# Finding the strain along [111] under uniaxial stress at which BaTe (rock salt) reaches a set band gap

Using PW91+SOC in Elk 10.4.9, I search for the strain along [111] under uniaxial stress that gives BaTe (rock salt) a band gap of 1.190 eV, with a tolerance of 0.006 eV. Before these calculations, I relaxed the crystal structures with PBEsol. Runs are possible at -4.5, -3, -1.5 and 0 %, and at no settings outside this list.

I start at 0 %, which gives 1.308 eV. Because the first run, at the end of the range, gave a value that was too high, I could only move in one direction. I chose −1.5 % and obtained 1.274 eV.

From the last two runs, a linear estimate gives roughly −5.2 %. I use −4.5 %, as close as the settings allow, and get 1.194 eV. This result is close enough to the target of 1.190 eV, and I end the search after three runs.